## A chosen band gap for SiGe (wurtzite), reached by varying the strain along [11-20] under uniaxial stress

The question is at what strain along [11-20] under uniaxial stress the band gap of SiGe (wurtzite) equals 0.77 eV, give or take 0.02 eV. Each run is an mBJ calculation in VASP. The structures come from an earlier relaxation with PBE. Keep in mind that runs are restricted to -4.5, -3, -1.5 and 0 %.

Run one is at 0 % and yields 1.01 eV.

We started at the end of the range, and the result came out too high. That leaves settings on one side only. Next is -3 %, which gives 0.76 eV. Good enough. The search is finished.